Runs with r2SCAN in VASP are used to find the share of As replaced by Sb at which AlAs (NiAs type) reaches a volume per atom of 23.6 Å³. A deviation of up to 0.3 Å³ is accepted. Calculations are available only at 0, 33.3, 66.7, 83.3 and 100 %.

The starting point is 66.7 %. There the value is 21.6 Å³. This value is too low. One run does not show which way to go. A second run is therefore made at 33.3 %. It gives 19.9 Å³. The direction was wrong. The next setting is 83.3 %, on the opposite side. It yields 22.5 Å³. The value moved toward the target but did not reach it. A run further on, at 100 %, gives 23.4 Å³. The target of 23.6 Å³ is reached within the tolerance. The search ends after four runs.